We look for a crystal with a formation energy of −0.53 eV/atom, give or take 0.10 eV/atom, among 14 crystals that contain tantalum. Each candidate is calculated in turn with LDA in GPAW 26.7.0.

Each candidate's mean atomic mass is already available and is shown in the table.

<table>
<tr><th>candidate</th><th>structure</th><th>mean atomic mass (u)</th></tr>
<tr><td>TaWC2</td><td>R-3m</td><td>97.2</td></tr>
<tr><td>TaNbRu2</td><td>Heusler</td><td>119.0</td></tr>
<tr><td>Ti2TaCo3</td><td>P4/mmm</td><td>75.6</td></tr>
<tr><td>TaNbSb2</td><td>Imm2</td><td>129.3</td></tr>
<tr><td>TaSiGe2</td><td>P-4m2</td><td>88.6</td></tr>
<tr><td>TaNb2N3</td><td>P-6m2</td><td>68.1</td></tr>
<tr><td>Ta3Ag3Sn2</td><td>P4mm</td><td>138.0</td></tr>
<tr><td>Hf2TiTaO8</td><td>Pmm2</td><td>59.5</td></tr>
<tr><td>TaMnAlIr</td><td>F-43m</td><td>113.8</td></tr>
<tr><td>TaRuWMo</td><td>F-43m</td><td>140.5</td></tr>
<tr><td>TaMoC2</td><td>P-3m1</td><td>75.2</td></tr>
<tr><td>HfTaC2</td><td>P4/mmm</td><td>95.9</td></tr>
<tr><td>TaAlSiGeO8</td><td>I-4m2</td><td>36.4</td></tr>
<tr><td>TaVC2</td><td>R-3m</td><td>64.0</td></tr>
</table>

Among crystals that contain tantalum, a higher mean atomic mass mostly goes with a higher formation energy, according to earlier results. This guided which candidate to try next.

Our first candidate, Hf2TiTaO8, gives a formation energy of −3.47 eV/atom.

Too low, so we move to a higher mean atomic mass. The candidate TaRuWMo has 140.5 u and gives −0.08 eV/atom.

A straight-line estimate through the latest two results gives a mean atomic mass of about 129.7 u. Of the candidates not yet calculated, TaNbSb2 lies nearest, at 129.3 u, and yields −0.14 eV/atom.

A linear estimate from the last two results gives a mean atomic mass of about 56.5 u. The closest remaining candidate is TaVC2, at 64.0 u. It gives −0.57 eV/atom.

TaVC2 gives −0.57 eV/atom and meets the target after four runs.